We want the biaxial strain in the (0001) plane at which AlGa3Cu4O8 (P-3m1) has a density of 5.54 g/cm³, give or take 0.02 g/cm³. To find it we run PBE calculations with VASP. Keep in mind, though, that runs are possible at -2.4, -1.2, 0, +1.2 and +2.4 % and nowhere in between.

The first run is at −2.4 %, and it comes out at 5.99 g/cm³.

What we have so far is too high. Physics helps here: stretching a crystal usually lowers its density. Following that, the next setting is −1.2 %, and it gives 5.88 g/cm³.

From the last two runs, a straight line suggests about +2.5 %. So +2.4 % is next, being the nearest we have, and it comes out at 5.55 g/cm³.

So we have hit the target of 5.54 g/cm³ within the tolerance, and it took three runs in total.

The following table lists each of these runs, from the first one to the last.

```
strain (%)  density (g/cm³)
−2.4                   5.99
−1.2                   5.88
2.4                    5.55
```